Calculations with PET-MAD-S 1.6 in UPET were used to determine the strain along [110] under uniaxial stress for which ScN (rock salt) reaches a mean nearest-neighbour distance of 2.2326 Å, within 0.0005 Å. Calculations are available only at 0, +0.8, +1.6 and +2.4 %, so the answer is limited to these settings.

We started at 0 %, which gives 2.2395 Å.

With the first run at an extreme setting giving too high a value, there was only one way to go, and +1.6 % was run next, giving 2.2323 Å.

This is within the tolerance, which ends the search after two runs.